# Setting the volume per atom of Cr (bcc) through control of pressure

The question addressed here is at which pressure the volume per atom of Cr (bcc) equals 11.04 Å³ to within 0.01 Å³. Calculations with PBEsol in VASP are used to answer it. The available runs are restricted to the settings 0, 2, 4, 6 and 8 GPa.

The initial run is made at 4 GPa and gives 10.97 Å³.
It is known that pressure lowers the volume per atom. With the present value too low, the appropriate next setting is 0 GPa, and it gives 11.12 Å³.
Drawing a straight line through the two most recent results gives about 2.1 GPa for the target. The run at 2 GPa, the nearest available setting, gives 11.04 Å³.
This meets the target within the tolerance, and the search is concluded.